Calculations with MACE-MPA-0 in MACE search 11 crystals of space group P3m1 that contain nickel for a shear modulus of 64.62 GPa, within 3.00 GPa. One candidate is calculated at a time. The following table shows the formation energy for each candidate, taken from earlier calculations.

```
candidate,formation energy (eV/atom)
InNi2AgSb,-0.1052
Co2NiRh,0.0581
NiIrRu2,0.0526
FeCo2Ni,0.0295
InNi2AuSb,-0.1654
CoNi2Pt3Si3,-0.3773
Ni7Si2Ge2,-0.3372
InNi2CuSb,-0.1135
NiRu2SiGe2,-0.2044
FeNi2Pt,0.0034
Al3NiCuPt,-0.6244
```

Among crystals of space group P3m1 that contain nickel, a higher formation energy mostly goes with a higher shear modulus, according to earlier results. The search made use of this.

NiIrRu2 is calculated first. Its shear modulus comes out as 147.98 GPa.

This exceeds the target. Ni7Si2Ge2 is chosen next, since its formation energy of −0.3372 eV/atom is lower. The result is 48.82 GPa.

By a linear estimate, the target lies at a formation energy of about −0.2751 eV/atom. The nearest candidate left is NiRu2SiGe2 (−0.2044 eV/atom). It gives 10.27 GPa.

For NiRu2SiGe2, the value went the wrong way. So the formation energy alone does not decide the result. The search goes on. Since the value is too low, the next candidate should have a higher formation energy. We choose FeCo2Ni (0.0295 eV/atom), which gives 66.67 GPa.

This crystal is the one sought. The search needed four runs in total.